# Dependence of the density of ZrNbV2Si4 (Pmm2) on pressure

A target density of 5.576 g/cm³, with a tolerance of 0.020 g/cm³, is set for ZrNbV2Si4 (Pmm2). The required pressure is located by calculations with PBEsol in VASP 6.6.1. Runs are possible only at the following settings: 0, 4, 8 and 12 GPa.

The search is started at 4 GPa, where 5.711 g/cm³ is obtained.

Because pressure raises the density, and the value so far is too high, the search was moved to 0 GPa. A value of 5.573 g/cm³ was found. This is within the tolerance, and the search ends after two runs.